I am searching for the share of Ga replaced by Re that brings the distance to the site's neighbours of GaN (wurtzite) to 1.9451 Å, within 0.0040 Å. Each run is an r2SCAN calculation in the unnamed plane-wave code. The settings open to me are 0, 2.78, 4.17 and 6.25 %, and nothing else.

Run 1 at 2.78 %: 2.0235 Å. The value is above the target. To find out which way to move, I ran 4.17 %, which gives 2.0271 Å. The last step went the wrong way, so I went to 0 %, on the other side. It gives 1.9475 Å. Good enough: the result is within tolerance, and I made three runs in total.